## Sc2O3 (R-3c): finding the share of Sc replaced by Al that gives a chosen shear modulus

This section determines the share of Sc replaced by Al at which Sc2O3 (R-3c) attains a shear modulus of 92.53 GPa, with a tolerance of 3.00 GPa. All runs use PBEsol in the unnamed plane-wave code. The settings open to calculation are 0, 25, 50, 75 and 100 %.

Starting at 75 %, we obtain 119.70 GPa. The first result is too high. A second run at 50 % is needed to see the trend, and it gives 103.30 GPa. The last two runs define a straight line. It meets the target at roughly 34 %, so the next run is at 25 %. The value is 92.23 GPa. The result falls within the tolerance around the target. The search is complete after three runs.